**Screening point defects in crystals that contain sulfur for a set value of defect formation energy**

This search runs through 15 point defects in crystals that contain sulfur to find a defect formation energy of 5.144 eV, allowing 0.100 eV. Calculations with PBE+D3 in CP2K 2026.2 are done for one crystal at a time. Earlier calculations give the maximum shift of a host atom for every candidate. The values are as follows.

| candidate | crystal structure | defect | max. shift of a host atom (Å) |
|---|---|---|---|
| Sn2TeSeS2 | P3m1 | Te vacancy, cell of 23 atoms | 0.352 |
| Ag3SbS3 | R3c | Sb vacancy, cell of 27 atoms | 0.242 |
| Al4Se3S | P3m1 | Se vacancy (site 3 of 3), cell of 31 atoms | 0.237 |
| Sn4Se3S5 | Pm | Se-on-Sn antisite (site 3 of 4), cell of 24 atoms | 0.057 |
| Cd3SeS2 | P3m1 | Cd interstitial, cell of 37 atoms | 0.169 |
| Sn4SeS7 | Pm | S vacancy (site 4 of 7), cell of 23 atoms | 0.678 |
| La2SO2 | P-3m1 | S vacancy, cell of 29 atoms | 0.022 |
| SnSeS | P6_3mc | S interstitial, +1.6% biaxial strain in the (0001) plane, cell of 25 atoms | 0.572 |
| Sb2Te2S | P1 | Te-on-Sb antisite (site 3 of 6), cell of 30 atoms | 0.192 |
| MgS | rock salt | S vacancy, cell of 31 atoms | 0.084 |
| Sn2TeS3 | P3m1 | S vacancy (site 1 of 3), cell of 23 atoms | 0.669 |
| Cu2ZnSnS4 | I-42m | Zn vacancy, cell of 31 atoms | 0.133 |
| Zn3CdSe2S2 | P3m1 | Se vacancy (next to 3 Cd and 1 Zn), cell of 31 atoms | 0.561 |
| Al4TeSe2S | P3m1 | S vacancy, cell of 31 atoms | 0.134 |
| SiSnSe2S2 | Pm | S vacancy (next to 2 Si and 1 Sn), cell of 23 atoms | 1.363 |

Previous results for point defects in crystals that contain sulfur relate the two properties. Those with a larger maximum shift of a host atom mostly have a lower defect formation energy, and this directs the choice.

Starting with the S vacancy in SiSnSe2S2, the result is 1.274 eV. This is too low, so a crystal with a smaller maximum shift of a host atom is next: the Sb vacancy in Ag3SbS3, with 0.242 Å. It gives 3.031 eV. A value below the target calls for a smaller maximum shift of a host atom. The choice is the Se-on-Sn antisite in Sn4Se3S5, whose maximum shift of a host atom is 0.057 Å, and its result is 1.632 eV. The rule of thumb fails for the Se-on-Sn antisite in Sn4Se3S5, whose result moved away from the target. The maximum shift of a host atom is therefore only a partial guide, and the search continues. Since the value is too low, the search moves to a smaller maximum shift of a host atom. The S vacancy in La2SO2, with 0.022 Å, gives 5.127 eV. This crystal fulfils the condition. The search ends after four runs.